This search looks among 9 crystals that contain magnesium for a Debye temperature of 526.6 K within 10.0 K. Each candidate is calculated in turn with LDA in GPAW 26.7.0. Below, each candidate is listed with its known mean atomic mass.

<table>
<tr><th>candidate</th><th>structure</th><th>mean atomic mass (u)</th></tr>
<tr><td>MgSe</td><td>rock salt</td><td>51.64</td></tr>
<tr><td>BaMg2Bi2</td><td>P-3m1</td><td>120.78</td></tr>
<tr><td>MgHg2Te3</td><td>I-4m2</td><td>134.71</td></tr>
<tr><td>BaMg2As2</td><td>P-3m1</td><td>67.16</td></tr>
<tr><td>SrMgO2</td><td>R-3m</td><td>35.98</td></tr>
<tr><td>LiMg2Ag3</td><td>P-3m1</td><td>63.19</td></tr>
<tr><td>CsMg4As2P</td><td>P4/mmm</td><td>51.37</td></tr>
<tr><td>MgZnGe2O6</td><td>R3</td><td>33.09</td></tr>
<tr><td>MgNi2Sn</td><td>Heusler</td><td>65.10</td></tr>
</table>

Guiding the choice is a rule from earlier results for crystals that contain magnesium: as mean atomic mass rises, Debye temperature mostly falls.

The first candidate is LiMg2Ag3, with a Debye temperature of 262.6 K.

Too low. Next is MgZnGe2O6, whose mean atomic mass of 33.09 u is lower, with a result of 615.0 K.

Next, SrMgO2 is chosen, since its mean atomic mass of 35.98 u lies nearest to the 40.64 u given by a straight line through the last two results. It gives 524.9 K.

That matches 526.6 K closely enough, so the search stops after three runs.